Which biaxial strain in the (0001) plane gives WMoSe2S2 (P-6m2) a minimum direct gap of 1.29 eV? A deviation of up to 0.02 eV is accepted. The minimum direct gap is calculated with PBE+D3(BJ) in VASP. The available settings are -0.75, 0, +0.75 and +1.5 %. No others can be computed.

A first calculation at 0 % gives 1.18 eV.

That is too low. One run does not show which way to go, so we try -0.75 %. This gives 1.29 eV.

That is within the tolerance, so no further run is needed. Total: two runs.